Density of Ga4Te3Se (P3m1) as a function of share of Se replaced by S

The objective is a density of 5.208 g/cm³ for Ga4Te3Se (P3m1), to within 0.010 g/cm³, by adjusting the share of Se replaced by S. Each run is a PBE+D3(BJ) calculation in the unnamed plane-wave code. Only the following settings can be evaluated: 0, 33.3, 66.7 and 100 %.

The starting point is 100 %. The result there is 5.178 g/cm³. The opening run was placed at the end of the range and returned a value below the target. This leaves candidate settings on one side only. The run at 66.7 % follows and yields 5.242 g/cm³. The target of 5.208 g/cm³ lies between the results for the neighbouring settings 66.7 % and 100 %, but neither result is within the tolerance. The closest is 100 %, with 5.178 g/cm³. A straight line between the two results reaches the target at about 84 %.